# Screening crystals that contain palladium for a given volume per atom

The question is which of 12 crystals that contain palladium has a volume per atom within 0.20 Å³ of 14.74 Å³. CHGNet 0.3.0 calculations in the chgnet package are done for one candidate at a time.

The table lists the mean atomic mass of the candidates, which is already available.

| candidate | structure | mean atomic mass (u) |
|---|---|---|
| TaPd3 | I4/mmm | 125.05 |
| Ni3PdSi2Ge2 | Pm | 60.49 |
| NbPd3 | I4/mmm | 103.04 |
| Pd2Pt2Si3Ge | Pm | 94.99 |
| ZnCo3Ni3Pd | P4mm | 65.58 |
| In3Ni2Pd | Cmmm | 94.71 |
| NiPdIr2Si4 | Pm | 82.74 |
| VPd3 | I4/mmm | 92.55 |
| MnCoNi3Pd3 | P-4m2 | 76.15 |
| PdF2 | rutile | 48.14 |
| AuPd3 | Cmmm | 129.06 |
| NiPd2B3 | Cmcm | 50.66 |

Earlier results for crystals that contain palladium show that those with a higher mean atomic mass mostly have a larger volume per atom. This was used to guide the choice.

Starting with ZnCo3Ni3Pd, the calculated volume per atom is 11.87 Å³. Since the value is too low, the next candidate should have a higher mean atomic mass. Pd2Pt2Si3Ge (94.99 u) is chosen and gives 15.73 Å³. A straight line through the last two results puts the target at a mean atomic mass of about 87.45 u. Of the candidates left, NiPdIr2Si4 comes nearest, with 82.74 u, and it gives 14.12 Å³. From the last two results, a linear estimate gives roughly 87.46 u for the mean atomic mass. The candidate left that comes nearest is VPd3 (92.55 u). It gives 14.80 Å³. The search ends here, as this crystal fits the target. In total, four runs were made.